The task: find the strain along [100] under uniaxial stress that gives ReMo3S8 (Pmm2) a volume per atom of 17.211 Å³, within 0.010 Å³. We use PBE+D3(BJ) in GPAW. Only the settings -1, -0.5, 0, +0.5 and +1 % are available for a run, and the search stays within them.

Starting at 0 %, we find 17.123 Å³. The current result is too low. Since stretching a crystal usually gives it more volume, the next run moves to +0.5 %, which gives 17.172 Å³.

The last two runs, joined by a straight line, point to about +0.90 %. At +1 %, the nearest available setting, we find 17.216 Å³. This lies within the tolerance, so the search stops after three runs.

We now gather the runs described so far into one table, keeping the order in which they are carried out.

| strain (%) | volume per atom (Å³) |
|---|---|
| 0 | 17.123 |
| 0.5 | 17.172 |
| 1 | 17.216 |